# NiPd4Pt3Si8 (Pm): lattice parameter a controlled by pressure

Target: a lattice parameter a of 5.46 Å ± 0.01 Å for NiPd4Pt3Si8 (Pm). Setting varied: pressure. Method: PET-OMAD-S, run in UPET 0.3.1. The accessible settings are limited to 0, 3, 6, 9 and 12 GPa.

The search starts at 6 GPa, which gives 5.43 Å. The result so far is too low. As pressure usually shortens the lattice parameters, the search moves to 0 GPa, which yields 5.49 Å. A straight line through the last two runs reaches the target at about 3.0 GPa. The nearest available setting is 3 GPa, which gives 5.46 Å. This lies within the tolerance of the target, so no further run is needed. Total: three runs.